# Screening crystals that contain silicon for a prescribed effective hole mass

We search 8 crystals that contain silicon for an effective hole mass of 0.76 mₑ, allowing a tolerance of 0.08 mₑ. Each candidate is treated individually with GPAW 26.7.0 at the MS2 level. All calculations were performed on structures previously relaxed at the PBEsol level.

Previously calculated values of the band gap are available for all candidates and are reported in the table that follows.

| candidate | structure | band gap (eV) |
|---|---|---|
| SnSiO4 | P-4m2 | 1.7 |
| TiNiSi | half-Heusler | 0.8 |
| Si3SnC4 | P-43m | 1.9 |
| HfSiGeSnO8 | I-4m2 | 2.7 |
| HfSi2O6 | C2 | 5.5 |
| SiSn3C4 | P-43m | 1.7 |
| Si2N2O | Cmc2_1 | 5.4 |
| Si6Ge5Sn | P3m1 | 0.4 |

For crystals that contain silicon, prior data suggest that the band gap and the effective hole mass rise together: a larger band gap mostly coincides with a larger effective hole mass. This relation is used to guide the search. Calculation of the effective hole mass of HfSiGeSnO8, the first candidate, gives 2.28 mₑ. This result is too high, so a crystal with a smaller band gap is chosen next: Si6Ge5Sn, with a band gap of 0.4 eV. It gives 0.21 mₑ. From a straight line through the last two results, a band gap of about 1.0 eV is expected to meet the target. The remaining candidate nearest to this is TiNiSi, at 0.8 eV, giving 1.08 mₑ. We report a negative outcome for this search. The available results, together with the rule used to guide it, place the band gap of the wanted crystal between 0.4 eV and 0.8 eV. No candidate that remains untested falls in this window. Among the crystals evaluated, TiNiSi came closest, with 1.08 mₑ.